This record covers a search among 8 crystals of space group P-6m2 that contain nitrogen for a density of 5.206 g/cm³ within 0.200 g/cm³. The density of each candidate was calculated individually, using PET-OMat-S in UPET 0.3.1.

The table below gives the known mean atomic mass for every candidate.

| candidate | mean atomic mass (u) |
|---|---|
| TiTaNbN3 | 61 |
| TiTaN2 | 64 |
| Ta2Nb3N5 | 71 |
| Zr2TaNbN4 | 64 |
| Sc2MnSiN4 | 29 |
| TiNbVN3 | 39 |
| VWN2 | 66 |
| Mg2CrMoN4 | 32 |

Previous results for crystals of space group P-6m2 that contain nitrogen had shown that a higher mean atomic mass was mostly accompanied by a higher density, and the next pick was based on this.

1. The search started with VWN2, which gave 11.418 g/cm³.
2. To bring the value down, a lower mean atomic mass was needed. Mg2CrMoN4, at 32 u, was calculated and returned 5.652 g/cm³.
3. The last two results, joined by a straight line, indicated a mean atomic mass of roughly 29 u. The next candidate was Sc2MnSiN4 (29 u), giving 4.097 g/cm³.

Result: no crystal found. The rule used for the search, together with the results obtained, indicated a mean atomic mass between 29 u and 32 u. None of the candidates not yet tried lay within those limits. The closest was Mg2CrMoN4, at 5.652 g/cm³. In total, three runs were made.